The aim here is a mean nearest-neighbour distance of 1.9233 Å for MgO (wurtzite), accurate to 0.0020 Å, and the setting to vary is the thickness of a film with (11-20) faces. All runs use PBEsol in VASP 6.6.1. It is worth stating the constraint explicitly: the only settings available for runs are 6.6, 9.9, 13.2 and 16.5 Å.

We begin at 9.9 Å and obtain 1.9390 Å. The result lies above the target, and one run alone does not tell us the direction. At 13.2 Å we get 1.9480 Å. The step led away from the target, so we switch to 6.6 Å on the other side, which gives 1.9220 Å. The result is close enough to the target of 1.9233 Å, and no further runs are needed.

In order of execution, the runs discussed so far are summarised below.

| thickness (Å) | mean nearest-neighbour distance (Å) |
|---|---|
| 9.9 | 1.9390 |
| 13.2 | 1.9480 |
| 6.6 | 1.9220 |